Searching crystals that contain boron for a target volume per atom

The question is which of 13 crystals that contain boron reaches a volume per atom of 11.44 Å³, with a tolerance of 0.30 Å³. PBE calculations in VASP 6.6.1 test one candidate at a time.

Each candidate comes with a known mean atomic mass:

| candidate | mean atomic mass (u) |
|---|---|
| LiBC5 (Amm2) | 11 |
| Ga2BAs3 (Imm2) | 63 |
| Y3Fe4Co9B2 (P6/mmm) | 58 |
| AlB4Sb2As3 (Imm2) | 54 |
| B2SbN (R3m) | 39 |
| CaCo6B4 (P6/mmm) | 40 |
| B6As2PN3 (P31m) | 24 |
| TmCo4B4 (P4_2/nmc) | 50 |
| Fe3BP (Cmcm) | 42 |
| Mg2VPt5B2 (P4/mbm) | 110 |
| HoCrB4 (Pbam) | 43 |
| AlInBN3 (Cm) | 32 |
| AlB2 (P6/mmm) | 16 |

Earlier results for crystals that contain boron show that those with a higher mean atomic mass mostly have a larger volume per atom, and this guides the choice. The first candidate is AlInBN3, and its volume per atom comes out as 10.93 Å³. The value falls short, so the next candidate has a higher mean atomic mass: CaCo6B4 (40 u), giving 11.34 Å³. This crystal is the one that was looked for, so the search ends here.